### Searching crystals that contain aluminium for a target volume per atom

Which of 12 crystals that contain aluminium has a volume per atom of 18.3 Å³, within 0.5 Å³? Candidates were calculated one after another with PET-OMAD-S in UPET.

Already known for all candidates, the mean atomic mass is shown below.

| candidate | mean atomic mass (u) |
|---|---|
| Al4NiOs3 (Im-3m) | 92.2 |
| Ti5AlSb2 (I4/mcm) | 63.7 |
| Al4GaSbP4 (Cm) | 42.3 |
| Ga3AlAs4 (P-43m) | 67.0 |
| AlGaInAs3 (C222_1) | 72.7 |
| Al6Ga4InBSb12 (Cm) | 84.5 |
| Y2AlInN4 (P3m1) | 47.0 |
| AlAs (NiAs type) | 51.0 |
| HfZnAl4N6 (Cm) | 36.3 |
| Al3In2As3P2 (R3m) | 59.7 |
| AlBiS3 (R3c) | 66.4 |
| Al3Si6N11 (P4bm) | 20.2 |

Among crystals that contain aluminium, a higher mean atomic mass has mostly gone with a larger volume per atom in earlier results. The search was guided by this relation.

With Al6Ga4InBSb12 as the first candidate, the volume per atom is 28.2 Å³. With the value above the target, we turned to Y2AlInN4, whose mean atomic mass is lower at 47.0 u, giving 15.4 Å³. From the last two results, a straight line meets the target at a mean atomic mass of roughly 55.5 u. Among those left, Al3In2As3P2 is nearest with 59.7 u, and its result is 23.9 Å³. Following the linear estimate of about 51.3 u for the mean atomic mass, the next candidate was AlAs (51.0 u), which yields 18.0 Å³. Since its value matches the target of 18.3 Å³ within the tolerance, this crystal is the one that was looked for.